# Value of share of Se replaced by Te giving a required density of states near the Fermi level for TiSe3 (P2_1/m)

The density of states near the Fermi level of TiSe3 (P2_1/m) is to reach 0.374 states/eV per atom, within 0.008 states/eV per atom, by choice of the share of Se replaced by Te. Runs use rev-vdW-DF2 in VASP 6.6.1. No settings other than 0, 33.3, 50, 83.3 and 100 % are available for runs.

First run at 0 %: 0.255 states/eV per atom. Because the first run, at the end of the range, already came out too low, the search moves to the remaining side and continues with 50 %: 0.331 states/eV per atom. The last two runs, joined by a straight line, put the target at about 78 %. The run at 83.3 %, nearest available, gives 0.376 states/eV per atom. This is within the tolerance. The search is complete after three runs.

The runs, in the order in which they were carried out, are as follows.

```
share replaced (%)  DOS within 0.4 eV of the Fermi level (states/eV per atom)
0                                                                       0.255
50                                                                      0.331
83.3                                                                    0.376
```